## Finding the strain along [11-20] under uniaxial stress that gives TaSi5SnC5 (P3) a chosen uniaxial stress

For TaSi5SnC5 (P3), the uniaxial stress should reach −4.5 GPa, within 0.6 GPa. The task is to find the strain along [11-20] under uniaxial stress at which this happens. Each run is a PBE calculation in VASP 6.6.1. The set of possible settings is -3, -1.5, +1.5 and +3 %, and no others can be run.

I started at +3 %. This gives 5.7 GPa. So far the result is too high. Since more stretching needs more tensile stress, the next setting should be +1.5 %. The run with +1.5 % gives 2.9 GPa. I drew a straight line through the last two results. It meets the target at about −2.5 %. The nearest setting is −3 %, which gives −5.7 GPa. The target lies between the results at −3 % and +1.5 %. So the next run is at −1.5 %, between them. It gives −2.8 GPa. The settings −3 % and −1.5 % are neighbours. The target of −4.5 GPa lies between their results. Neither result is within the tolerance. The closest one is −3 %, with −5.7 GPa. A straight line between the two results reaches the target at about −2.4 %.